### Finding a crystal with a wanted band gap among sheets that contain indium

Here we look for a crystal with a band gap of 1.51 eV, within 0.05 eV, among 17 sheets that contain indium. One candidate at a time is calculated with r2SCAN+D3(BJ) using VASP 6.6.1. Here is the mean nearest-neighbour distance of every candidate, taken from earlier calculations:

| candidate | form | mean nearest-neighbour distance (Å) |
|---|---|---|
| InTe | single layer | 2.815 |
| GaInS3 | single layer | 2.329 |
| GaIn3Te4 | 2 layers | 2.727 |
| GaIn3Se2S2 | 2 layers | 2.492 |
| Ga2In2Se3S | 2 layers | 2.509 |
| InBi2SbTe6 | single layer | 2.996 |
| InSbTe2Se | 2 layers | 2.924 |
| In2SbI | single layer | 2.924 |
| InSb2S4Cl | 2 layers | 2.530 |
| Ga3In3Se4S2 | single layer | 2.472 |
| GaInTeSe | 3 layers | 2.633 |
| Ga3In3Te2Se4 | 2 layers | 2.563 |
| InS | 4 layers | 2.521 |
| GaInTe2 | parallel, Te over a hollow | 2.684 |
| GaIn3Se4 | 2 layers | 2.571 |
| InSe | single layer | 2.651 |
| InBiTe2Se | single layer | 2.952 |

What do earlier results for sheets that contain indium tell us? Mostly, a larger mean nearest-neighbour distance goes together with a smaller band gap, and we will let this guide the choice.

1. To start, we calculate In2SbI and obtain 0.95 eV.
2. This is too low, so a crystal with a smaller mean nearest-neighbour distance is taken next: GaIn3Te4, with 2.727 Å. It gives 1.22 eV.
3. A straight line through the last two results puts the target at a mean nearest-neighbour distance of about 2.515 Å. Among the crystals left, InS comes nearest (2.521 Å), and it gives 1.54 eV.

That value is close enough to the target of 1.51 eV, and this crystal is the one the search was after. It took three runs.